### Finding the share of Y replaced by Lu at which YCd (CsCl type) reached a chosen density

Our goal was a density of 6.75 g/cm³, within 0.20 g/cm³, for YCd (CsCl type). The question was which share of Y replaced by Lu gave this, and we found out by calculation with PET-OMat-S in UPET. We could only run calculations at 0, 33.3, 66.7 and 100 %, so we limited the search to these settings.

We began with a run at 33.3 %, which gave 7.39 g/cm³. That was too high. To learn which way the value changed, we ran a second calculation at 0 %, which gave 6.33 g/cm³. The search ended without a setting that worked. The target of 6.75 g/cm³ lay between the results for 0 % and 33.3 %, which were neighbours among the available settings, but neither result was within the tolerance. The closer one was 0 %, with 6.33 g/cm³. A straight line between the two results reached the target at about 13 %.